# Picking one of the sheets that contain tin by its net spin moment per atom

Which of 8 sheets that contain tin has a net spin moment per atom of 0.08 μB, within 0.01 μB? We calculate the net spin moment per atom with PBE in VASP 6.6.1, one candidate at a time. From earlier calculations, we already know the density of states near the Fermi level of each candidate. The table below lists these values.

```
candidate     DOS within 0.2 eV of the Fermi level (states/eV per atom)
VSnS4                                                               0.4
VSnSe2S2                                                            0.5
VSn2S6                                                              0.4
VSnSe4                                                              0.5
VSnSe3S                                                             0.5
Ti2ReSn2Se10                                                        0.5
VSiSnC                                                              0.8
VSn3S8                                                              0.3
```

For sheets that contain tin, earlier results point to a simple trend: the density of states near the Fermi level and the net spin moment per atom tend to rise together, so a higher density of states near the Fermi level mostly means a larger net spin moment per atom. That trend guides our choice.

1. We begin with VSnSe3S, which gives 0.13 μB.
2. The value lies above the target, so we turn to VSnS4, whose density of states near the Fermi level of 0.4 states/eV per atom is lower. It comes out at 0.12 μB.
3. That is too high, so next we take a crystal with a lower density of states near the Fermi level: VSn3S8, whose density of states near the Fermi level is 0.3 states/eV per atom. It gives 0.08 μB.

So this crystal is the one we were searching for, and we can stop here.